With PET-OMAD-S in UPET, 16 crystals of two elements are calculated one at a time until a Debye temperature within 20.0 K of 91.9 K is found. Values of volume per atom from earlier calculations are given for all candidates in the table below.

| candidate | structure | volume per atom (Å³) |
|---|---|---|
| SrHf5 | P2/m | 23.912 |
| Al3Rh | P-6m2 | 15.201 |
| Cd2Si | antifluorite | 21.468 |
| NaGe3 | Cu3Au type | 18.748 |
| LiI | zinc blende | 31.657 |
| Li3Sb | P6_3/mmc | 19.232 |
| Pd8Mo | I4/mmm | 14.514 |
| HfW2 | cubic Laves | 17.911 |
| GaAs | wurtzite | 22.709 |
| SiGe | rock salt | 17.270 |
| TiN | rock salt | 9.280 |
| NbMo3 | P4/mmm | 15.813 |
| SrCa5 | C2/m | 42.207 |
| PdSb | NiAs type | 20.170 |
| GeC | zinc blende | 11.886 |
| ScAg4 | I4/m | 17.148 |

Earlier work on crystals of two elements shows that a larger volume per atom is mostly found together with a lower Debye temperature, and this is used to direct the search. Candidate 1: NbMo3. Result: 379.5 K. This is too high, so a crystal with a larger volume per atom is taken next: SrHf5, with 23.912 Å³. It gives 164.5 K. The result exceeds the target. The next candidate therefore has a larger volume per atom: LiI (31.657 Å³), which gives 82.0 K. The crystal sought has thus been found, and the search is complete.